### Finding the biaxial strain in the (001) plane that gives Bi2Sb2Te3S3 (R3m) the mean nearest-neighbour distance we want

Here is how I looked for the biaxial strain in the (001) plane that brings the mean nearest-neighbour distance of Bi2Sb2Te3S3 (R3m) to 2.9358 Å, within 0.0020 Å. All runs used PBE+D3(BJ) in VASP. For the setting itself, the options are limited to 0, +1, +2 and +3 %.

At 0 %, the first result was 2.9127 Å.

With the current value too low, and given that stretching a crystal usually moves its atoms apart, the sensible next step was +2 %. It produced 2.9304 Å.

A straight line through the last two runs reaches the target at about +2.6 %. The nearest setting available is +3 %, which gave 2.9399 Å.

Neither of the adjacent settings +2 % and +3 % gets within the tolerance, although 2.9358 Å lies between what they give. The best of them is +3 %, with 2.9399 Å. By linear interpolation the target would be reached at about +2.6 %, which is not one of the available settings.